**Biaxial strain in the (001) plane and the mean nearest-neighbour distance of BaMnAsCl (Cm)**

The runs below seek the biaxial strain in the (001) plane at which BaMnAsCl (Cm) has a mean nearest-neighbour distance of 2.6672 Å, within 0.0008 Å. All of them were carried out with rev-vdW-DF2 in VASP. The settings available for runs are 0, +1.2, +2.4 and +3.6 %, and each run uses exactly one of them.

The search begins at 0 %, where the result is 2.6553 Å. The result up to here was too low. Given that stretching a crystal usually moves its atoms apart, the appropriate next setting was +1.2 %, and it gave 2.6614 Å. According to a linear estimate based on the last two runs, the target is reached at about +2.3 %. The nearest available setting is +2.4 %, where the result is 2.6671 Å. This is within the tolerance of the target, so the search ended here after three runs.